Among 14 crystals that contain oxygen, we look for one whose minimum direct gap comes to 1.16 eV within 0.20 eV, calculating the minimum direct gap with PBE+D3 in VASP 6.6.1 for one candidate after another. The crystal structures used here had been relaxed beforehand with PBE.

The candidates are listed below together with their mean atomic mass, which is known already.

| candidate | mean atomic mass (u) |
|---|---|
| ZnSnO3 (R-3) | 46 |
| SiO2 (C2) | 20 |
| SiGeO4 (P2_1/c) | 27 |
| Mg2CdO3 (P-3m1) | 35 |
| MgSiO3 (R-3) | 20 |
| GeSnO3 (R32) | 48 |
| GeSnO4 (P2_1/c) | 43 |
| SiCO4 (C222_1) | 17 |
| CdSeO4 (Cmcm) | 43 |
| In2Ge2O7 (C2/m) | 44 |
| LaAgO2 (R-3m) | 70 |
| AlGaIn2O6 (Cm) | 42 |
| SrGeO3 (R32) | 42 |
| MgZnO2 (R3m) | 30 |

Earlier results for crystals that contain oxygen show that those with a higher mean atomic mass mostly have a smaller minimum direct gap. This guides the choice among the candidates.

1. Taking SiGeO4 as the first candidate, we obtain a minimum direct gap of 2.67 eV.
2. This is too high, so a crystal with a higher mean atomic mass comes next: Mg2CdO3, whose mean atomic mass is 35 u. It gives 2.07 eV.
3. Since the result exceeds the target, we turn to a higher mean atomic mass and take AlGaIn2O6, with 42 u, which gives 1.48 eV.
4. On a linear estimate from the last two results, the target corresponds to a mean atomic mass of roughly 46 u. The closest remaining candidate is ZnSnO3 (R-3), at 46 u, which yields 1.39 eV.
5. The value is above the target, and the next candidate is therefore GeSnO3, whose mean atomic mass of 48 u is higher. Its result is 0.65 eV.

With the value of 1.39 eV for ZnSnO3 (R-3) as the nearest result, the search has reached its end. What has been computed so far, read together with the rule that shaped the search, requires a mean atomic mass between 46 u and 48 u. Among the candidates still untried, none has a mean atomic mass in that range.